Finding the thickness of a film with (100) faces that gives Sr5TeSe4 (I4/m) the wanted minimum direct gap

The goal is a minimum direct gap of 2.569 eV for Sr5TeSe4 (I4/m), within 0.020 eV. We change the thickness of a film with (100) faces and calculate the minimum direct gap with r2SCAN, using the unnamed code. You can run the calculation at 5, 9.9, 14.9 and 19.9 Å, but at no other setting.

Run 1 is at 5 Å. We get 2.969 eV. The first run used the setting at one end of the range, and its value is too high. Only settings on one side are left. The next run uses 14.9 Å. It gives 2.573 eV. We are close enough to 2.569 eV now, so we stop. In total we made two runs.